To find the thickness of a film with (010) faces that brings the surface energy of TiWSi4 (Amm2) to 2.029 J/m² (within 0.005 J/m²), I ran a series of PBEsol calculations in VASP. Runs are only possible at 5, 6.7, 8.4 and 10 Å, so I'll stick to those.

At 10 Å the first calculation gives 1.988 J/m². A run at one limit of the range gave a value that is too low. The search can only move inward from there. Next comes 6.7 Å, with a result of 2.032 J/m². Since this is within the tolerance, I ended the search here.